We calculate the volume per atom of 13 crystals that contain hafnium one after the other with r2SCAN in the unnamed code, until a value lies within 0.20 Å³ of 13.98 Å³. Known values of mean atomic mass for all candidates:

| candidate | structure | mean atomic mass (u) |
|---|---|---|
| Ba2SrHf3O9 | P4/mmm | 69 |
| HfSiS | P4/nmm | 80 |
| ZrHf6C4N3 | R3m | 89 |
| CaHfH6 | R-3m | 28 |
| ZrHf3C4 | Pm-3m | 84 |
| Hf4SiC3 | P6_3/mmc | 97 |
| Hf2TaN | Cmmm | 138 |
| HfAg2PbO4 | P-3m1 | 83 |
| Hf3Nb2C5 | R-3m | 78 |
| HfTiO4 | P2_12_12_1 | 48 |
| Zr2HfTiN4 | I-4m2 | 58 |
| Ce3HfO8 | C2/m | 61 |
| HfTi2RuN4 | P4mm | 54 |

The search draws on a trend seen earlier for crystals that contain hafnium: a higher mean atomic mass mostly comes with a larger volume per atom. We start with Ce3HfO8: 12.72 Å³. To bring the value up, Hf3Nb2C5 is chosen for its higher mean atomic mass of 78 u. It yields 11.95 Å³. The result for Hf3Nb2C5 departs from the expected trend, which shows that the mean atomic mass is only a rough guide. The search proceeds. Since the value is below the target, the next candidate has a higher mean atomic mass: ZrHf6C4N3 at 89 u, giving 12.20 Å³. The result falls short of the target. Moving to a higher mean atomic mass, we take Hf4SiC3 (97 u), which gives 14.01 Å³. With this result the crystal in question is found, after four runs.